The biaxial strain in the (110) plane that gives Si (diamond) a chosen strain normal to the plane

The task is to find the biaxial strain in the (110) plane that brings the strain normal to the plane of Si (diamond) to -0.54 %, within 0.07 %. Each run uses LDA in ABINIT. Runs are possible at -1.5, -0.75, +0.75 and +1.5 % only.

A first run at +0.75 % returns -0.38 %. The value so far is too high. Since a crystal that is stretched in a plane usually gets thinner across it, the search moves to +1.5 %, which gives -0.73 %. The settings +0.75 % and +1.5 % are neighbours, and the target of -0.54 % lies between their results, but neither result falls within the tolerance. The closest is +0.75 %, with -0.38 %. A straight line between the two results reaches the target at about +1.09 %.